Question: at which pressure does the Fermi velocity of Cu2AsCl (P3m1) reach 5.16 ×10⁵ m/s, within 0.02 ×10⁵ m/s? Calculations with PBEsol in GPAW are used to find out. We can set up runs at 0, 1.5, 3 and 4.5 GPa and at no other setting.

Starting at 0 GPa, the calculation gives 4.84 ×10⁵ m/s.

Too low on the first run, which already used an extreme setting. The remaining choices all lie on one side. Trying 1.5 GPa: 5.01 ×10⁵ m/s.

On a linear estimate the target lies at about 2.8 GPa. The closest setting that can be run is 3 GPa: 5.17 ×10⁵ m/s.

Target reached, and the search ends after three runs.